The mean nearest-neighbour distance of ScGa2InO6 (R3) should reach 1.994 Å, within 0.001 Å. The biaxial strain in the (0001) plane needed for this is found from PBEsol calculations in VASP 6.6.1. Calculations are available only at the following settings: 0, +0.8, +1.6 and +2.4 %.

At 0 %, the first run yields 1.970 Å. The value so far is too low. Since stretching a crystal usually moves its atoms apart, the next run uses +0.8 %, which gives 1.977 Å. A straight line through the two latest runs gives about +2.74 %. Rounded to the nearest setting, +2.4 %, the run yields 1.993 Å. With this value inside the tolerance, the search is complete after three runs.

The table lists each of these runs in sequence.

| strain (%) | mean nearest-neighbour distance (Å) |
|---|---|
| 0 | 1.970 |
| 0.8 | 1.977 |
| 2.4 | 1.993 |